### Search among crystals of three elements for a crystal with the wanted formation energy

We are looking for a crystal with a formation energy of -0.568 eV/atom, give or take 0.060 eV/atom, among 12 crystals of three elements. Each candidate is calculated in turn with PBEsol, using GPAW. Earlier calculations give the following values of mean nearest-neighbour distance for the candidates.

| candidate | mean nearest-neighbour distance (Å) |
|---|---|
| Zr3Hf3O2 (C2) | 2.236 |
| Al2CdS4 (I-4) | 2.301 |
| ZrHfSi2 (Pmmm) | 2.722 |
| NaZn4Bi2 (R-3m) | 2.768 |
| HfPbO3 (cubic perovskite) | 2.234 |
| WSnO5 (I4mm) | 1.853 |
| Nb5Pt2Mo (P-4m2) | 2.614 |
| Zr3HfS8 (Pm) | 2.549 |
| Cd3PbS4 (Amm2) | 2.553 |
| Ti2SiSn (Pmmm) | 2.736 |
| Sn4Te3S5 (Cm) | 2.664 |
| LiCdAu6 (P4/mmm) | 2.846 |

For crystals of three elements, earlier data show a higher formation energy mostly accompanying a larger mean nearest-neighbour distance. That trend informs which candidate comes next.

First up is Zr3HfS8, which gives -1.604 eV/atom.

As the result is below the target, the next candidate should have a larger mean nearest-neighbour distance. LiCdAu6, at 2.846 Å, comes out at -0.249 eV/atom.

The last two results, joined by a straight line, point to a mean nearest-neighbour distance of about 2.776 Å. Running NaZn4Bi2 (2.768 Å), the nearest remaining, gives 0.085 eV/atom.

NaZn4Bi2 does not follow the rule of thumb: its result is further from the target. Mean nearest-neighbour distance alone is not enough to guide the choice, and we go on. As the result is above the target, the next candidate should have a smaller mean nearest-neighbour distance. Cd3PbS4, at 2.553 Å, comes out at -0.514 eV/atom.

That is the one. Four runs in all.